We determine the uniaxial strain along z at which the shortest interatomic distance of MoSi2 (I4/mmm) reaches 2.548 Å within 0.004 Å, using PBEsol calculations in the unnamed code. Calculations are available only at the following settings: -3, -2.5, -2, -1.5, -1, -0.5, 0, +0.5, +1, +1.5, +2, +2.5 and +3 %.

The first setting, 0 %, yields 2.580 Å. The result so far is too high. Given that stretching a crystal usually moves its atoms apart, -3 % is chosen next and yields 2.511 Å. The linear estimate is -1.39 %. The nearest setting, -1.5 %, is calculated next and gives 2.546 Å. As this is within tolerance of the target value, no further runs are needed.